## Finding the right thickness of a film with (11-20) faces for a chosen ionisation energy in Zn2Cd2TeS3 (P3m1)

At which thickness of a film with (11-20) faces does the ionisation energy of Zn2Cd2TeS3 (P3m1) reach 5.602 eV, within 0.040 eV? Calculations with PBEsol+D3 in GPAW can answer this. The atom positions and cell shapes come from an earlier relaxation with PBEsol. Runs were possible at a fixed set of settings only. These were 4, 6.1, 8.1 and 10.1 Å.

The first run is at 8.1 Å. It gives 5.475 eV.

The result is below the target. We need a second point to learn the direction. At 10.1 Å, we get 5.190 eV.

That step went the wrong way. So we try 4 Å, on the other side. It gives 6.025 eV.

One result is above the target and the other below, at 4 Å and 8.1 Å. A run at 6.1 Å, in between, gives 5.627 eV.

The target is reached, and the search ends after four runs.